## Screening crystals of space group Pmm2 that contain iridium for a given formation energy

The question is which of 12 crystals of space group Pmm2 that contain iridium reaches a formation energy of -0.51 eV/atom, with a tolerance of 0.02 eV/atom. PBEsol calculations in GPAW 26.7.0 test one candidate at a time.

The table gives the mean atomic mass, already known, for every candidate.

| candidate | mean atomic mass (u) |
|---|---|
| Fe2Ni4PtIr | 92 |
| AgIrW2 | 167 |
| Ir8SiGe3 | 149 |
| CuIrW2 | 156 |
| PdIrSi2 | 89 |
| Al4NiAg2Ir | 72 |
| Co3Ir | 92 |
| Al4Co2NiIr | 60 |
| Ni3Ir | 92 |
| IrRu3 | 124 |
| AlCd3Ir3As | 127 |
| CuIrWMo | 134 |

Earlier results for crystals of space group Pmm2 that contain iridium show that those with a higher mean atomic mass mostly have a higher formation energy, and this guides the choice.

1. Calculated first, AgIrW2 gives a formation energy of 0.21 eV/atom.
2. The result is too high. Next is Al4NiAg2Ir, whose mean atomic mass is lower at 72 u, and it gives -0.40 eV/atom.
3. Too high, so the search moves to a lower mean atomic mass. Al4Co2NiIr, at 60 u, gives -0.67 eV/atom.

No untried candidate has a mean atomic mass between 60 u and 72 u, which is where the results so far and the search rule put the wanted crystal. The search therefore stops. Its closest result was -0.40 eV/atom, for Al4NiAg2Ir.